# Locating a target net spin moment per atom among crystals that contain oxygen

To find a crystal among 13 crystals that contain oxygen whose net spin moment per atom is 0.45 μB, within 0.03 μB, we run PBE+U calculations in VASP for one candidate at a time. The table below lists the volume per atom of each candidate, taken from earlier calculations.

```
candidate    structure  volume per atom (Å³)
Li4V3Mn3O12       F222                  10.3
Ba3MnIr2O9    P6_3/mmc                  14.3
HfVCuO4           Imma                  12.3
Cs4Co2O5          C2/c                  23.1
Ba3MnZnO6         R-3c                  15.3
Ca2CrGeO5           Cm                  14.0
NaTi2V3O8           Cm                  11.8
LaCo3B4O12          C2                  10.3
SrMn4Cu3O12       Im-3                  10.3
Ti2Fe4O9            Cc                  10.8
CsSr2V3O10      P4/mmm                  13.7
K2Cr2Ge2O7          P1                  17.5
YCr3CuO8          P3m1                  11.9
```

Earlier results help here. Among crystals that contain oxygen, those whose volume per atom is larger mostly have a net spin moment per atom that is smaller, and this guides the choice.

Starting with Ba3MnIr2O9, we obtain 0.31 μB. The value lies below the target, so the next candidate should have a smaller volume per atom. We choose YCr3CuO8 (11.9 Å³) and obtain 0.46 μB. That settles the search: this crystal is the one that was looked for.